### Control of band gap in ZrSnPb2O6 (Pmm2) by biaxial strain in the (001) plane

At which biaxial strain in the (001) plane does the band gap of ZrSnPb2O6 (Pmm2) come to 2.20 eV, within 0.01 eV? This question is addressed by PBE calculations performed with VASP. No settings other than -1, -0.5, 0, +0.5 and +1 % were included in the calculations.

The search begins at 0 %, where the value is 2.18 eV.

With the result too low and only one point available, the trend cannot be inferred, so we also calculate at +0.5 %, obtaining 2.15 eV.

A straight line through the last two runs reaches the target at approximately −0.33 %. The nearest available setting, −0.5 %, gives 2.20 eV.

Agreement with 2.20 eV is thus achieved within the tolerance, concluding the search after three runs.